Using LDA in SIESTA, we look for the number of layers that brings the effective hole mass of MoS2 (P6_3/mmc) to 0.93 mₑ, within 0.08 mₑ. Structures were not relaxed in these runs but taken from a prior relaxation with rVV10. Only the settings 1, 2, 3 and 4 layers are available for runs.

At 3 layers, the first value obtained is 0.78 mₑ. That falls short of the target. To find out which way to go, we add a run at 1 layer, and it gives 2.67 mₑ. With the target bracketed by the runs at 1 layer and 3 layers, a run at 2 layers in between follows. It gives 0.97 mₑ. This meets the target of 0.93 mₑ within the tolerance, so no further runs are needed.

The runs mentioned on this page are tabulated below in the sequence they were done.

```
layers  hole mass (mₑ)
3                 0.78
1                 2.67
2                 0.97
```